**Finding the biaxial strain in the (001) plane that gives Ba3In2O6 (I4/mmm) a chosen volume per atom**

We want the biaxial strain in the (001) plane that brings the volume per atom of Ba3In2O6 (I4/mmm) to 17.067 Å³, to within 0.020 Å³. Calculations with PBEsol in VASP are used to find it. The available settings are -2.4, -1.6, -0.8 and 0 %. Calculations at any other setting cannot be requested.

The first run, at −2.4 %, gives 16.590 Å³. The current value is too low. Since stretching a crystal usually gives it more volume, the next setting has to lie on the side that corrects this, which is −0.8 %. It gives 16.915 Å³.

A straight line through the last two runs reaches the target at about −0.05 %. The nearest setting available is 0 %, which gives 17.081 Å³. Since this is close enough to 17.067 Å³, within the tolerance, no further runs are needed. The search took three runs in total.